# Screening crystals that contain aluminium for a chosen formation energy

Our goal is a crystal with a formation energy of -0.45 eV/atom, allowing 0.05 eV/atom either way. There are 13 crystals that contain aluminium to choose from, and each calculation, done with PBE in VASP 6.6.1, covers one of them.

Earlier calculations give the mean nearest-neighbour distance for each candidate, as listed here.

| candidate | structure | mean nearest-neighbour distance (Å) |
|---|---|---|
| Zr2Al3C4 | P6_3/mmc | 2.117 |
| Al2In3As4P | Imm2 | 2.518 |
| Sc2AlInO6 | R3 | 1.996 |
| Al3BN4 | P3m1 | 1.770 |
| Al2CdPd | Heusler | 2.796 |
| EuAl2Si2 | P-3m1 | 2.627 |
| ScAlN2 | R3m | 1.961 |
| CaLiAlHg | F-43m | 2.990 |
| YAl2BN4 | P3m1 | 1.822 |
| AlCuSn2O6 | R3 | 1.998 |
| Sc4AlGa3N8 | Pm | 1.990 |
| AlGa3As2P2 | Amm2 | 2.418 |
| TiAl3Pt2 | P-3m1 | 2.683 |

Earlier results for crystals that contain aluminium show that those with a larger mean nearest-neighbour distance mostly have a higher formation energy. We use this to guide the choice.

We start with Al3BN4, which gives -1.12 eV/atom.

Since the result is too low, Zr2Al3C4 comes next. Its mean nearest-neighbour distance of 2.117 Å is larger. The calculation gives -0.54 eV/atom.

This is too low, so a crystal with a larger mean nearest-neighbour distance is chosen next: AlGa3As2P2, with a mean nearest-neighbour distance of 2.418 Å. It gives -0.42 eV/atom.

That matches the target of -0.45 eV/atom, so the search ends with this crystal.